At which strain along [100] under uniaxial stress does the transverse strain of In5SbP4 (I-4m2) come to 0.29 %, within 0.06 %? We settle this by calculations with PBEsol in VASP. Calculations are available only at the following settings: -2, -1, +1 and +2 %.

The first run, at +1 %, gives −0.28 %. The value so far is too low. Since a crystal that is stretched in one direction usually shrinks across it, the next setting to try is −2 %, which gives 0.58 %. Drawing a straight line through the two most recent results, the target lies at roughly −1.0 %. At the nearest setting, −1 %, the result is 0.30 %. At −1 % we obtain 0.30 %, which meets the target. The search needed three runs.

To summarise the procedure, the runs are set out below in the order in which they were carried out.

```
strain (%)  transverse strain (%)
1                           −0.28
−2                           0.58
−1                           0.30
```